Biaxial strain in the (0001) plane required for a target density in MgZnO2 (P3m1)

At which biaxial strain in the (0001) plane does the density of MgZnO2 (P3m1) reach 4.363 g/cm³, within 0.007 g/cm³? This is answered with LDA calculations in CP2K 2026.2. Runs are available only at -2, -1, 0 and +1 %.

Run 1 at 0 % yields 4.344 g/cm³. The result so far is too low, and stretching a crystal usually lowers its density. This points to -1 %, which gives 4.380 g/cm³. Result: no suitable setting. The target, 4.363 g/cm³, is bracketed by -1 % and 0 %, which are adjacent among the available settings. Neither is within tolerance. The nearest value, 4.380 g/cm³, comes from -1 %. Interpolating linearly gives about -0.5 %.